Runs at different values of the pressure were performed with PBEsol in VASP in order to bring the change in volume per atom of Al6Cu2Ir (P2/m) to -8.178 %, within 0.400 %. Runs can be carried out at 4, 8, 12 and 16 GPa and at no other settings.

The search is started at 4 GPa, which yields -3.228 %.

Since the value at the extreme setting used first was too high, the search was continued on the only remaining side, with 12 GPa. A value of -8.358 % was obtained.

The result therefore agrees with the target of -8.178 % within the tolerance, so no further runs were made. In total, two runs were required.